# Searching crystals of space group I4/mcm for a target band gap

Here we go through 10 crystals of space group I4/mcm, calculating the band gap of one at a time with r2SCAN in VASP, until one reaches 4.16 eV within 0.20 eV.

For each candidate the formation energy is already known from earlier calculations:

| candidate | formation energy (eV/atom) |
|---|---|
| Co2B | -0.2071 |
| CdPbS2 | -0.5795 |
| HfCdO3 | -2.7497 |
| Ti2Ir | -0.6557 |
| NaN3 | 1.2284 |
| Cr5SiB2 | -0.2110 |
| Tl4PbTe3 | -0.4083 |
| SrZrO3 | -3.6352 |
| Cs3MnBr5 | -1.9189 |
| K4PbTe3 | -0.9567 |

For crystals of space group I4/mcm, earlier results suggest that as the formation energy rises, the band gap tends to fall. That helps in choosing which candidate to try. First we calculate NaN3 and obtain 0.00 eV. Since the value is too low, we move to HfCdO3, which has a lower formation energy (-2.7497 eV/atom). The result is 1.74 eV. Too low, so we pick a lower formation energy. For SrZrO3, with -3.6352 eV/atom, we get 4.20 eV. This crystal is the one we were looking for.